The question for CdS (zinc blende) is at which share of Cd replaced by Zn its mean nearest-neighbour distance reaches 2.5242 Å, within 0.0100 Å. I am answering it with PBEsol calculations in GPAW. Runs are possible only at 0, 25, 50, 75 and 100 %, so the answer has to come from these settings.

My first calculation was at 25 %. The result is 2.4052 Å.

That is too low, but from one run I cannot yet say which way the setting should change. A second run at 0 % gives 2.5188 Å. This is within the tolerance, so I stopped the search after two runs.